The task is to find the strain along [0001] under uniaxial stress at which MgSiO3 (R3c) has a volume per atom of 8.62 Å³, within 0.02 Å³. I use PBE in ABINIT for the calculations. Runs are available at -3, -1.5, 0, +1.5 and +3 % and at no other setting.

Starting at -1.5 %, I obtain 8.53 Å³.
With the value too low, I look at what we know: stretching a crystal usually gives it more volume. This points me to 0 %, and that run gives 8.62 Å³.
This meets the target of 8.62 Å³ within the tolerance, and the search stops.